The target is a formation energy of −2.798 eV/atom, within 0.100 eV/atom, among 9 crystals that contain tin. Each candidate is calculated separately with r2SCAN in the unnamed code.

The table lists the known mean atomic mass of every candidate.

| candidate | structure | mean atomic mass (u) |
|---|---|---|
| ZrSnO4 | Pmma | 45.7 |
| Cu3Sn | Pmmn | 77.3 |
| GeSn3 | I-42d | 107.2 |
| Zr2TiSnO8 | Pmma | 39.8 |
| Ba2ScSnO6 | Fm-3m | 53.4 |
| Au2Sn | I4/mmm | 170.9 |
| ZnSnSb2 | I-42d | 106.9 |
| CuAg6Pd5Sn4 | Fmm2 | 107.4 |
| Zn2Sn2SbP3 | C2 | 72.9 |

The choice is guided by earlier results for crystals that contain tin: where the mean atomic mass is higher, the formation energy is mostly higher as well. The first candidate is Zn2Sn2SbP3, with a formation energy of −0.199 eV/atom. This is above the target. A candidate with a lower mean atomic mass should help, and Zr2TiSnO8 has one, at 39.8 u. Its result is −3.105 eV/atom. By a straight line through the last two points, the target lies at a mean atomic mass near 43.3 u. The closest candidate left, ZrSnO4 at 45.7 u, yields −2.772 eV/atom. This crystal is the one looked for, found after three runs.